**Screening crystals of space group R3m that contain oxygen for a target density**

The goal is a crystal with a density of 5.83 g/cm³, within 0.20 g/cm³, from a pool of 14 crystals of space group R3m that contain oxygen. Calculations with r2SCAN+rVV10, run in the unnamed plane-wave code, check the candidates one by one. The mean atomic masses of all candidates are known from the start:

```
candidate   mean atomic mass (u)
ScAlSb2O6                     41
AlSbO3                        39
ZrTiPb2O6                     65
Al2O3                         20
Mg3AlGaO6                     24
WO2                           72
MgZnO2                        30
ZrTiSnPbO6                    56
ScZnInO4                      41
InGaZnO4                      45
Sc2O3                         28
ZnCdO2                        52
ZrTiSn2O6                     47
VGa3O7                        34
```

The search is guided by earlier results for crystals of space group R3m that contain oxygen, in which a higher mean atomic mass usually came with a higher density. The first candidate is Al2O3, with a density of 3.76 g/cm³. Since the result is too low, the search turns to VGa3O7, whose mean atomic mass is higher at 34 u. Its result is 4.77 g/cm³. The last two results, taken along a straight line, suggest a mean atomic mass of about 49 u. Among the remaining candidates, ZrTiSn2O6 with 47 u lies closest. Its result is 5.84 g/cm³. The value lies within the tolerance, which makes this crystal the answer to the search.